The task here is to find the strain along [0001] under uniaxial stress that brings the uniaxial stress of Cs2O (R-3m) to 0.046 GPa, with a tolerance of 0.007 GPa. The answer comes from calculations with BLYP using SIESTA. Calculations are available only at the following settings: -2, -1, +1 and +2 %.

The first run, at −2 %, gives −0.097 GPa. The value so far is too low. Since more stretching needs more tensile stress, the next setting should lie on the side this indicates, so we try −1 %. It gives −0.058 GPa. If we draw a straight line through the last two results, it meets the target near +1.7 %. We run at +2 %, the closest setting available, and obtain 0.050 GPa. That is close enough to 0.046 GPa, and the search stops after three runs.